Which of 14 crystals of three elements had an effective hole mass of 5.332 mₑ, to within 0.200 mₑ, was determined by calculating one candidate at a time with SCAN in VASP 6.6.1. The following table gives the minimum direct gap of the candidates, as found in earlier calculations.

\begin{tabular}{lrr}
\hline
candidate & structure & minimum direct gap (eV) \\
\hline
AlHO2 & Pa-3 & 6.52 \\
Mg3SeS2 & P-6m2 & 2.95 \\
Al3BSb4 & P-4m2 & 0.34 \\
AlInP2 & P3m1 & 2.03 \\
Na2PbO2 & C2/c & 2.26 \\
CsPbCl3 & cubic perovskite & 2.30 \\
Ga2CdS4 & I-4 & 2.68 \\
CsScF4 & I-4m2 & 7.24 \\
Al4Sb3As & I-42m & 1.30 \\
Sc2CdS4 & spinel & 1.34 \\
AlGaO3 & I4/mcm & 1.04 \\
HfSnO3 & P4mm & 2.44 \\
ScH2F & P4/mmm & 2.66 \\
Sr2SnO4 & I4/mmm & 3.87 \\
\hline
\end{tabular}

In earlier results for crystals of three elements, those with a larger minimum direct gap had mostly shown a larger effective hole mass. The candidates were selected on this basis.

The first candidate, ScH2F, gave an effective hole mass of 0.676 mₑ.

Since the value was below the target, the search moved to a larger minimum direct gap with CsScF4, at 7.24 eV, which gave 5.234 mₑ.

With this result, the crystal that had been sought was found after two runs.